Finding the biaxial strain in the (001) plane that gives TaNb2VO10 (P-4) the wanted minimum direct gap

We're searching for the biaxial strain in the (001) plane that gives TaNb2VO10 (P-4) a minimum direct gap of 2.424 eV, plus or minus 0.010 eV, by running PW91 in GPAW at several settings. Just so it's clear, the relaxation of the structures was done earlier, with PBEsol. We can only run the calculation at a fixed set of settings, namely -3.6, -2.4, -1.2 and 0 %.

So first we try 0 %. That gives 2.169 eV.

So the opening run was at the edge of the range, and it gave too low a value. There is no room to go further out, which means every remaining candidate is on one side. We take -2.4 % next and get 2.345 eV.

If we draw a straight line through the last two runs, it reaches the target at about -3.5 %. The nearest setting we can use is -3.6 %, and that gives 2.424 eV.

So the result falls within the tolerance, and the search is finished after three runs.